We are looking for a crystal among 16 crystals that contain oxygen whose minimum direct gap is 2.421 eV, to within 0.100 eV. Each candidate is calculated with PBE in SIESTA, one after the other. Earlier calculations already give the formation energy for every candidate. These values are collected here.

```json
[
  {"candidate": "MgCr2O4", "structure": "I4_1/amd", "formation energy (eV/atom)": -2.302},
  {"candidate": "YAlO3", "structure": "R32", "formation energy (eV/atom)": -3.142},
  {"candidate": "RbSrLaWO6", "structure": "F-43m", "formation energy (eV/atom)": -2.671},
  {"candidate": "CaSc2SnO6", "structure": "R-3", "formation energy (eV/atom)": -2.854},
  {"candidate": "TaAlO4", "structure": "I-4m2", "formation energy (eV/atom)": -2.888},
  {"candidate": "Y2AlBiO6", "structure": "Fm-3m", "formation energy (eV/atom)": -2.260},
  {"candidate": "Sr2SO", "structure": "R-3m", "formation energy (eV/atom)": -2.493},
  {"candidate": "ScZn3GaO6", "structure": "R3m", "formation energy (eV/atom)": -1.931},
  {"candidate": "LuScAl2O6", "structure": "R3", "formation energy (eV/atom)": -3.250},
  {"candidate": "BaSrHf2O6", "structure": "Imm2", "formation energy (eV/atom)": -3.442},
  {"candidate": "HfAl2PbO6", "structure": "R32", "formation energy (eV/atom)": -2.652},
  {"candidate": "AlPO4", "structure": "P3_221", "formation energy (eV/atom)": -2.459},
  {"candidate": "HfAl2SnO6", "structure": "P4/mmm", "formation energy (eV/atom)": -2.453},
  {"candidate": "Y2O3", "structure": "C2/m", "formation energy (eV/atom)": -3.633},
  {"candidate": "La2HgSnO6", "structure": "R-3", "formation energy (eV/atom)": -2.235},
  {"candidate": "LuAl2BiO6", "structure": "P4/mmm", "formation energy (eV/atom)": -2.679}
]
```

Within crystals that contain oxygen, earlier results link a higher formation energy to a smaller minimum direct gap in most cases. This relation shapes the choice of candidates.

Our first calculation was for MgCr2O4. Its minimum direct gap is 1.490 eV. Too low. We therefore moved to a lower formation energy and took RbSrLaWO6, with −2.671 eV/atom. It yields 2.473 eV. This is within the tolerance, so this crystal is the one sought.